For ZrHf2TiO8 (Pm), we search for the biaxial strain in the (010) plane that brings the band gap to 2.921 eV within 0.020 eV. Each run is a PBEsol calculation in VASP. The choice is limited to 0, +1.5, +3 and +4.5 %. Runs at other settings are not possible.

The first run, at +4.5 %, gives 2.795 eV. Because the first run already sat at the end of the range and came out too low, every remaining setting lies on one side of it. We therefore continued with +3 % and obtained 2.885 eV. We moved in the right direction, but not far enough. The next run is at +1.5 %, further on, and gives 2.969 eV. Between the neighbouring settings +1.5 % and +3 % the result crosses the target of 2.921 eV, but neither run is within the tolerance. We therefore report the closer one, +3 %, with 2.885 eV. A straight line through the two results suggests the target lies at about +2.4 %.